**Matching a prescribed longitudinal speed of sound within a set of crystals that contain magnesium**

One at a time, 10 crystals that contain magnesium are calculated with PET-MAD-S 1.6 in UPET until one gives a longitudinal speed of sound of 4.76 km/s within 0.10 km/s.

Each candidate's mean atomic mass, available beforehand, is tabulated below.

| candidate | structure | mean atomic mass (u) |
|---|---|---|
| MgCd5Se3S3 | P3m1 | 76.6 |
| Mg2SeS | Cm | 39.9 |
| Mg2Cd3Te4S | Cm | 92.8 |
| Mg3BiH3 | Pm-3m | 40.7 |
| MgBe7C4 | P-43m | 11.3 |
| MgCdHgSe3 | P3m1 | 95.7 |
| Sr3CaMg8 | P3m1 | 41.4 |
| MgZn4Te5 | I-4m2 | 92.4 |
| LiMg | CsCl type | 15.6 |
| MgCdSeS | Pmm2 | 61.9 |

For crystals that contain magnesium, earlier results show that a higher mean atomic mass mostly goes with a lower longitudinal speed of sound. This trend guides the choice of the next candidate.

We begin with MgCd5Se3S3, obtaining 3.96 km/s. Next is MgCdSeS, whose mean atomic mass of 61.9 u is lower. Its result is 4.39 km/s. Linear estimation from the latest pair suggests a mean atomic mass near 49.3 u, so Sr3CaMg8 (41.4 u) is next, yielding 4.65 km/s. From a straight line through the two latest points, the target lies near a mean atomic mass of 32.7 u. We calculate Mg2SeS, at 39.9 u, and obtain 5.32 km/s. Next is Mg3BiH3, whose mean atomic mass of 40.7 u is higher. Its result is 4.72 km/s. With this, the crystal sought is found after five runs.